# Selecting one of the crystals that contain hafnium by its shear modulus

A shear modulus of 98.65 GPa, within 5.00 GPa, is sought among 11 crystals that contain hafnium. Candidates are calculated one after another with PET-OMat-S in UPET. Earlier calculations give the volume per atom of each candidate. The table below lists them.

```
candidate            volume per atom (Å³)
Hf2Fe8WMo (P3m1)                     13.0
HfTi2W3N6 (P3m1)                     10.3
ZrHfTi2N4 (P4/mmm)                   10.9
HfRu (CsCl type)                     17.0
HfCoIrSi2 (Cmme)                     14.5
HfCrN2 (P-3m1)                       10.7
Hf3VO8 (C2/m)                        12.1
HfTiV2C2N2 (P4/mmm)                  10.2
Sc2Hf2Cu3Ag (I4mm)                   17.9
ZrHfPd6 (P4/mmm)                     16.2
Hf3Si3N8 (P-6)                       13.7
```

For crystals that contain hafnium, earlier results link a larger volume per atom with a lower shear modulus in most cases. The choice of the next candidate followed this rule.

The search starts with ZrHfTi2N4. The result is 137.90 GPa.

The value is too high. The search moves to a larger volume per atom. Hf2Fe8WMo, with 13.0 Å³, gives 63.77 GPa.

The last two results define a straight line. It reaches the target near a volume per atom of 12.0 Å³. Hf3VO8, with 12.1 Å³, is closest. It yields 101.72 GPa.

This crystal is the one sought. The search needed three runs in total.